To find a crystal with an effective electron mass of 0.794 mₑ, within 0.030 mₑ, among 12 crystals that contain arsenic, the candidates are calculated successively with rev-vdW-DF2 in VASP. The candidates, together with their band gaps from earlier calculations, are listed below.

```
candidate          band gap (eV)
Ge2SbAsS5 (P3m1)            0.50
MoSiAs2O8 (Pm)              1.65
As3H5O10 (P-1)              3.07
SiAs2TeO8 (Pm)              1.59
AsSI (Pnma)                 1.22
LiAsO2 (P4mm)               1.33
AlB3AsN3 (Imm2)             1.02
As2Se3 (Pnma)               0.48
SbAsS2I2 (P2_1/m)           1.34
As4Te3S3 (Cm)               0.37
Ga2B2AsN3 (P-6m2)           0.69
B2AsN (Pmm2)                0.55
```

In earlier results for crystals that contain arsenic, the band gap and the effective electron mass mostly rise together, those with a larger band gap having a larger effective electron mass. This serves as a guide to the choice.

The first candidate is AsSI, for which the effective electron mass comes out as 0.243 mₑ. This result is too low, so a crystal with a larger band gap is taken next: MoSiAs2O8, with a band gap of 1.65 eV. It gives 1.691 mₑ. Drawing a straight line through the two most recent results, the target corresponds to a band gap of approximately 1.38 eV. The closest remaining candidate is SbAsS2I2, at 1.34 eV, which gives 0.291 mₑ. Being too low, this value points to a crystal with a larger band gap. SiAs2TeO8, with 1.59 eV, is calculated next and gives 0.852 mₑ. The search concluded without a result after four runs. Taken together with the guiding criterion, the computed values indicate a band gap between 1.34 eV and 1.59 eV for the sought crystal, but no untried candidate lies within that range. Of the crystals studied, SiAs2TeO8 came nearest, with 0.852 mₑ.